At which thickness of a film with (001) faces does the mean nearest-neighbour distance of Ni (fcc) reach 2.472 Å, within 0.001 Å? Calculations with PBE in the unnamed code answer this. The available settings are 5.3, 10.6, 15.8 and 21.1 Å. No others can be used.

We start at 5.3 Å. The result is 2.450 Å.

The search started from an extreme setting. That run gave a value that was too low. All remaining settings therefore lie on one side. The next choice was 10.6 Å, which gave 2.456 Å.

The last step went the right way but not far enough. So the next run is at 15.8 Å, further on. It gives 2.467 Å.

The direction was right, the step too short. A run at 21.1 Å goes further and gives 2.472 Å.

This matches the target within the tolerance, so the search ends after four runs.